## Screening crystals that contain zinc for a target volume per atom

Out of 12 crystals that contain zinc, I want one whose volume per atom comes to 11.4 Å³ within 0.4 Å³. The calculations use PET-OMAD-S in UPET, and I do them for one candidate at a time.

I start from the mean atomic mass, which is available for all candidates:

```
candidate    structure  mean atomic mass (u)
Zn2SiSnN4           Pc                 41.70
Zn3Al2Ge3N8       Cmm2                 36.25
Zn2BeSeS2         P3m1                 47.14
LiZnSb          P4/nmm                 64.69
ZnCu2GeS4          I-4                 49.17
SrZn5           P6/mmm                 69.09
ZnH4SN2           P2_1                 16.19
ScZnInC2         P-4m2                 49.84
ZnGeO3            Pnma                 37.20
Zn3Ag3Sn2         Pmm2                 94.65
Ti2ZnCuSi4       P-4m2                 42.12
ZnSnPb3S5         I4mm                 96.60
```

Earlier results for crystals that contain zinc show that those with a higher mean atomic mass mostly have a larger volume per atom. I used this to guide the choice.

I began with LiZnSb. Its volume per atom comes out as 20.2 Å³. The value lies above the target, which points to a lower mean atomic mass. The next candidate is ZnH4SN2, with 16.19 u, and it yields 9.9 Å³. The value lies below the target, which points to a higher mean atomic mass. The next candidate is Zn3Al2Ge3N8, with 36.25 u, and it yields 11.3 Å³. That matches the target of 11.4 Å³, and the search ends after three runs.